We look for a crystal among 11 crystals of space group P6_3/mmc that contain oxygen with a band gap of 1.55 eV, to within 0.20 eV. Each candidate is calculated separately, using LAK in VASP 6.6.1. The geometries used here come from an earlier relaxation with r2SCAN.

We already have the mean atomic mass for all candidates, as listed here.

```
candidate,mean atomic mass (u)
SiO2,20
BaCoO3,49
GaCuO2,41
ScGaO3,33
AlCuO2,31
Zn4AlInO7,40
CuScO2,35
TlCuO2,75
BaMnO3,48
GaInO3,47
GeO2,35
```

Earlier results for crystals of space group P6_3/mmc that contain oxygen show that those with a higher mean atomic mass mostly have a smaller band gap. This guides which candidate to try next.

First up is SiO2, with a result of 5.59 eV. Since the value is too high, we pick BaMnO3, whose mean atomic mass is higher at 48 u. The calculation gives 1.47 eV. With 1.47 eV, BaMnO3 meets the target. In total we needed two runs.